This section identifies which of 8 films with (11-20) faces that contain tellurium has an electron affinity of 4.03 eV, within 0.02 eV. We calculated candidates one by one with PBE in CP2K. Before these calculations, the structures were relaxed with LDA.

The candidates and their band gap, taken from earlier calculations, are given below.

| candidate | crystal structure | film | band gap (eV) |
|---|---|---|---|
| Pb2TeSe(11-20) | R-3m | 8.8 Å | 0.845 |
| CdHgTeS(11-20) | P3m1 | 8.7 Å | 1.158 |
| Cd3Te2Se(11-20) | P3m1 | 6.7 Å | 1.682 |
| CdSnTe2(11-20) | R-3m | 4.3 Å | 0.806 |
| MgSnTeS(11-20) | R3m | 10.1 Å | 0.589 |
| ZnCdTeSe(11-20) | R3m | 6.3 Å | 1.666 |
| Cd5Te4S(11-20) | R3m | 8.9 Å | 1.575 |
| Ga2GeTe(11-20) | R3m | 8.3 Å | 0.562 |

We guided the choice by a trend seen in earlier results for films with (11-20) faces that contain tellurium. Those with a larger band gap mostly show a smaller electron affinity.

1. The first calculation, for Cd3Te2Se(11-20), gives 3.55 eV.
2. The result falls short of the target. CdSnTe2(11-20), with its smaller band gap of 0.806 eV, gives 4.03 eV.

It is therefore the crystal we were looking for. The search took two runs.